**Control of the band gap of Ba2LaSbO6 (R-3) by the biaxial strain in the (0001) plane**

Calculations with HSE06@PBE in GPAW are used to find the biaxial strain in the (0001) plane that brings the band gap of Ba2LaSbO6 (R-3) to 5.98 eV, within 0.01 eV. The geometries used here had been relaxed with PBEsol. Calculations are available only at the following settings: -1.5, -1, -0.5 and 0 %.

The first run, at 0 %, gives 5.93 eV. Since the first run sat at the edge of the available settings and fell short, the next run uses -1 % from the remaining side. The result is 6.03 eV. A straight line through the last two runs reaches the target at about -0.50 %. The nearest available setting, -0.5 %, gives 5.98 eV. At -0.5 %, the result of 5.98 eV meets the target. In all, three runs were made.